### Finding the biaxial strain in the (0001) plane that gives NiTe2 (CdI2 type) the wanted volume per atom

Goal: find the biaxial strain in the (0001) plane at which the volume per atom of NiTe2 (CdI2 type) reaches 21.461 Å³, within 0.040 Å³. Calculations with LDA in CP2K answer this. We can run at -2, -1, 0, +1 and +2 %, nothing in between.

Run one is at 0 % and gives 21.817 Å³. Current result too high, and stretching a crystal usually gives it more volume, so the search moves to -2 %. Result: 21.481 Å³. The search ends with this run, as the result lies within the tolerance.